Among 9 crystals of space group Pmm2, a crystal with a Fermi velocity of 3.49 ×10⁵ m/s, within 0.20 ×10⁵ m/s, was sought. Candidates were calculated one after another using RPBE in SIESTA 5.4.2.

The table below gives the known mean atomic mass of each candidate.

\begin{tabular}{lr}
\hline
candidate & mean atomic mass (u) \\
\hline
TiCu2W & 89.70 \\
CrMoN2 & 43.99 \\
TiVCu2 & 56.48 \\
NbMoN2 & 54.22 \\
AlInSbN & 69.39 \\
TiTaCu2 & 88.98 \\
TiNbCu2 & 66.97 \\
InAlSb2 & 96.33 \\
AlWN2 & 59.71 \\
\hline
\end{tabular}

Candidates were picked using a trend seen in earlier results for crystals of space group Pmm2, where those with a higher mean atomic mass mostly showed a higher Fermi velocity. The search began with TiCu2W, whose Fermi velocity came out as 3.71 ×10⁵ m/s. To bring the value down toward the target, TiTaCu2 was taken next for its lower mean atomic mass of 88.98 u. The result was 3.47 ×10⁵ m/s. With a result within the tolerance around the target of 3.49 ×10⁵ m/s, this crystal was taken as the match after two runs.